At what biaxial strain in the (0001) plane does the density of YNb3C3 (P-6m2) come to 5.976 g/cm³, within 0.010 g/cm³? I answered this with PBE calculations in VASP. In practice, runs were possible at the following settings and no others: -3, -1.5, 0, +1.5 and +3 %.

The search began with a run at +3 %, giving 5.823 g/cm³. It is known that stretching a crystal usually lowers its density. As the result up to this point was too low, this pointed towards 0 %, which gave 5.876 g/cm³. The last step went the right way but not far enough, so the next run was further on, at −3 %. It gives 6.098 g/cm³. The last two runs, joined by a straight line, point to about −1.4 %. At −1.5 %, the closest setting to that, the value is 5.982 g/cm³. Since this is within the tolerance, the search stopped at this point, having taken four runs.